The aim here is to find the number of layers at which the electron affinity of SnO (Pmn2_1) reaches 3.174 eV, within 0.030 eV. Calculations with PBE+D3(BJ) in SIESTA provide the answer. Because runs can only be performed at 1, 2, 3 and 4 layers, the question comes down to choosing among these settings.

Starting at 1 layer, the calculation returns 2.684 eV.

The search began at the edge of the range, where the result turned out too low. That narrowed the options to settings on one side only, and the following run, with 3 layers, gives 3.166 eV.

At 3 layers, with 3.166 eV, the target is reached after two runs.